Matching a target minimum direct gap within a set of crystals that contain aluminium

Among 10 crystals that contain aluminium, the goal is a minimum direct gap of 5.483 eV, within 0.200 eV. Candidates are calculated individually with HSE06 using VASP.

The formation energy values below come from earlier calculations, one for each candidate.

```
candidate	formation energy (eV/atom)
Mg2AlCuTe4 (I-42m)	-0.756
Sc3Al3WO12 (R3)	-3.108
La2ScAlO6 (C2/m)	-3.596
AlGaSe2 (I4/mcm)	-0.705
AlGa2As2P (Imm2)	-0.543
AlCd2AgTe4 (I-42m)	-0.543
LaAlSe3 (R-3c)	-1.511
AlAgSe2 (P3m1)	-0.678
Al3Ga2InP6 (P3m1)	-0.563
LaLuAl2O6 (P-3m1)	-3.288
```

Earlier results for crystals that contain aluminium suggest that a higher formation energy usually goes with a smaller minimum direct gap, and we use that to guide the choice.

The first candidate, AlCd2AgTe4, gives 1.760 eV. This is too low. Going to a lower formation energy leads to Sc3Al3WO12, at −3.108 eV/atom, which gives 5.070 eV. From a straight line through the two most recent results, the target should sit at a formation energy of about −3.428 eV/atom. The best match left is LaLuAl2O6 at −3.288 eV/atom, giving 5.397 eV. That is within tolerance, so this crystal is the answer to the search.